For TiO2 (C2/m), the biaxial strain in the (001) plane is varied until the calculated volume per atom equals 12.321 Å³ within 0.040 Å³. All runs use PBEsol in VASP. Only the following settings can be evaluated: -3, -1.5, 0, +1.5 and +3 %.

A first calculation at 0 % yields 11.844 Å³. The value so far is too low. Since stretching a crystal usually gives it more volume, the next run uses +1.5 %, which gives 12.070 Å³.

The linear estimate based on the last two runs is approximately +3.2 %. The closest setting that can be used is +3 %, and it yields 12.305 Å³. This is within the tolerance of the target, and the search ends.

The following table records all runs described above, in chronological order.

| strain (%) | volume per atom (Å³) |
|---|---|
| 0 | 11.844 |
| 1.5 | 12.070 |
| 3 | 12.305 |